Which of 9 crystals that contain sulfur comes to an effective hole mass of 0.388 mₑ, within 0.008 mₑ? Calculations with PBE in VASP, made one candidate at a time, answer this.

Earlier calculations provide the following values of the minimum direct gap for the candidates.

```
candidate   structure  minimum direct gap (eV)
ZnGa4HgS8          C2                      1.6
Mg6TeSe2S3       P3m1                      1.4
Mg5ZnS6          Cmmm                      1.6
Ba4Se3S         Pm-3m                      2.1
MgCd3SeS3         R3m                      1.0
Zn2Cd3SeS4        R3m                      0.6
MgZn3Te2S2       P3m1                      0.5
KNa2PS4         I-42m                      2.6
Zn5SeS4           R3m                      1.5
```

The choice was guided by earlier results for crystals that contain sulfur, in which a larger minimum direct gap mostly came with a larger effective hole mass.

I began with Ba4Se3S, which gave 0.513 mₑ. This is too high, so I turned to a crystal with a smaller minimum direct gap: Mg5ZnS6, whose minimum direct gap is 1.6 eV. It gave 0.566 mₑ. The result for Mg5ZnS6 moved away from the target, against the rule of thumb, so the minimum direct gap is not all that counts. To bring the value down, I chose Zn5SeS4, whose minimum direct gap is smaller at 1.5 eV. Its result was 0.387 mₑ. Its value matches the target of 0.388 mₑ within the tolerance, so this is the crystal I was looking for.